Suppose we need the volume per atom of Mn2Zn4FePt (Pmmm) to be 13.025 Å³, to within 0.006 Å³. At which strain along [100] under uniaxial stress does that happen? Calculations with PBEsol in VASP 6.6.1 can tell us. Before you choose, check which settings are available. The calculations exist only for -1, 0, +1 and +2 %.

At 0 %, the first run comes out at 13.076 Å³.

So far the value is too high. Since stretching a crystal usually gives it more volume, the next setting should lie on the side this points to, so we try -1 %. It gives 13.028 Å³. This result is close enough to the target of 13.025 Å³, and the search stops here after two runs.